Which pressure gives ScTaPb2O6 (P4/mmm) the density I want

To find the pressure at which the density of ScTaPb2O6 (P4/mmm) comes to 9.303 g/cm³, give or take 0.040 g/cm³, I did a series of PET-MAD-S 1.6 runs in UPET 0.3.1. The only settings available for runs are 0, 4, 8 and 16 GPa.

I started at 8 GPa, which gives 9.529 g/cm³. The result so far is too high. Since pressure raises the density, I moved to 0 GPa, which gives 9.115 g/cm³.

Drawing a straight line through the last two results puts the target near 3.6 GPa. So next is 4 GPa, giving 9.330 g/cm³. The target of 9.303 g/cm³ is met within the tolerance, and the search stops.